**Target formation energy: a search over crystals that contain lithium**

This section looks for a formation energy of -2.537 eV/atom among 14 crystals that contain lithium, with a tolerance of 0.100 eV/atom. Calculations use PBEsol in CP2K and are done one by one. Earlier calculations give the volume per atom for each candidate. These values are listed below.

| candidate | volume per atom (Å³) |
|---|---|
| LiCo2Sn (Heusler) | 12.96 |
| LiIn (Fd-3m) | 19.78 |
| LiInS2 (I4_1/amd) | 18.86 |
| LiAl (Fd-3m) | 16.02 |
| NaLiCO3 (P6_3/mmc) | 12.18 |
| LiCdPtSn (F-43m) | 17.74 |
| KLiTa2O6 (R32) | 11.88 |
| LiGa2Pt (Heusler) | 14.23 |
| LiNbO3 (R-3) | 11.16 |
| LiZnP (half-Heusler) | 15.35 |
| LiNiSn2 (P-3m1) | 19.82 |
| LiBiO3 (R-3c) | 12.50 |
| LiZnAs (half-Heusler) | 17.25 |
| Li2MoGeS6 (R-3) | 17.42 |

Among crystals that contain lithium, earlier results link a larger volume per atom to a higher formation energy in most cases. We use this to choose.

The search begins with LiZnAs. The calculated formation energy is -0.471 eV/atom.

The result exceeds the target. We move to LiNbO3, with a smaller volume per atom of 11.16 Å³, and get -2.599 eV/atom.

This meets the target of -2.537 eV/atom. The search ends here.